The task is to pick from 12 crystals that contain titanium the one whose density of states near the Fermi level comes within 0.04 states/eV per atom of 1.14 states/eV per atom. Calculations with rev-vdW-DF2 in CP2K are run for one candidate at a time.

The table below lists, for each candidate, the mean nearest-neighbour distance obtained in earlier calculations.

```
candidate    structure  mean nearest-neighbour distance (Å)
TiAu            P4/nmm                               2.7223
HfTiMo2Si4        Pmm2                               2.5806
Ti3Nb       Cu3Au type                               2.9050
TiNbN2        I4_1/amd                               2.1301
Ti2AlCu           Pmmm                               2.6298
TiSeS             P3m1                               2.4660
TiTaW2            Cmm2                               2.7313
TiOs         CsCl type                               2.6688
ZrTi2C3          P-3m1                               2.2142
TiS2            P6_3mc                               2.4244
Ti3InC           Pm-3m                               2.2922
TiW2              Fmmm                               2.7255
```

For crystals that contain titanium, earlier results indicate that mean nearest-neighbour distance and density of states near the Fermi level mostly rise together: those with a larger mean nearest-neighbour distance tend to have a higher density of states near the Fermi level. We let this steer the search. Beginning with TiOs, we find 0.22 states/eV per atom. The value lies below the target, so the next candidate should have a larger mean nearest-neighbour distance. We take Ti3Nb, with 2.9050 Å, and obtain 1.58 states/eV per atom. We are above the target and therefore move to a smaller mean nearest-neighbour distance. For TiAu, at 2.7223 Å, we find 0.52 states/eV per atom. We are below the target and therefore move to a larger mean nearest-neighbour distance. For TiTaW2, at 2.7313 Å, we find 1.13 states/eV per atom. With this result the search ends, since the crystal matches the target of 1.14 states/eV per atom.